At which isotropic strain does the volume per atom of Al2CdS4 (I-4) come to 20.61 Å³, within 0.07 Å³? We settle this by calculations with PBEsol in the unnamed code. Calculations are available only at the following settings: -2.25, -1.5, -0.75 and 0 %.

A first calculation at 0 % yields 22.11 Å³. The value so far is too high. Since a stretched lattice has more volume per atom, the next setting to try is -1.5 %, which gives 21.13 Å³. Following a straight line through the previous two results leads to about -2.30 %, so the next run is at -2.25 %. It gives 20.65 Å³. The result lies within the tolerance of the target value, so no further runs are needed.